For CdSe (wurtzite), we seek the share of Se replaced by S that brings the band gap to 0.69 eV, allowing a deviation of 0.03 eV. The values come from VASP calculations with PBEsol. Calculations are available at 0, 25, 50, 75 and 100 % and at no other settings.

The first run, at 50 %, gives 0.74 eV. Because one result cannot indicate the direction, and this one lies above the target, a second point at 75 % is calculated. It comes out at 0.86 eV. The value moved away from the target. A run at 25 %, on the other side, yields 0.61 eV. Both 25 % and 50 %, adjacent in the list of settings, give results on opposite sides of the target of 0.69 eV, and neither is close enough. The nearer is 50 %, with 0.74 eV. Interpolating linearly between them gives about 40 %.

The complete sequence of runs, as carried out, is summarised in the following table.

```
share replaced (%)  band gap (eV)
50                           0.74
75                           0.86
25                           0.61
```